For ZnS (zinc blende), we want the pressure that gives a mean nearest-neighbour distance of 2.3167 Å within 0.0030 Å. Calculations with PBE in VASP settle this. Only the settings 0, 2, 4 and 6 GPa are available for runs.

The first run, at 2 GPa, gives 2.3366 Å.

The current result is too high. We know that pressure usually brings the atoms closer together, so we move to 4 GPa, and the value there is 2.3179 Å. This meets the target of 2.3167 Å within the tolerance, so no further runs are needed. In total the search took two runs.